## Which biaxial strain in the (11-20) plane brings GaN (wurtzite) to the wanted minimum direct gap

The question was at which biaxial strain in the (11-20) plane the minimum direct gap of GaN (wurtzite) reaches 1.43 eV, within 0.05 eV. I answered it with PBE+D3(BJ) calculations in VASP. Runs are possible at -3, -1.5, 0, +1.5 and +3 % and at no setting in between.

At 0 %, the first result was 1.85 eV. Since the value was too high and a single run gives no direction, I tried +1.5 % next and got 1.59 eV. From a linear estimate through the last two runs, the target should be at about +2.4 %. At +3 %, the nearest available setting, the result was 1.32 eV. Neither of the adjacent settings +1.5 % and +3 % gets within the tolerance, although 1.43 eV lies between what they give. The best of them is +3 %, with 1.32 eV. By linear interpolation the target would be reached at about +2.4 %, which is not one of the available settings.